We looked for the biaxial strain in the (100) plane at which BaSrHf2O6 (Pmm2) has a volume per atom of 14.80 Å³, to within 0.03 Å³, using PBE in the unnamed plane-wave code. The possible settings were 0, +1, +2 and +3 %, and runs were restricted to these.

At 0 %, the first calculation gave 14.59 Å³. Because stretching a crystal usually gives it more volume and the last result was too low, the next setting followed directly: +2 %. Its run gave 15.03 Å³.

Drawing a straight line through the last two results put the target near +1.0 %. The closest setting we could use was +1 %. It gave 14.81 Å³. It lay within the tolerance, and the search stopped there.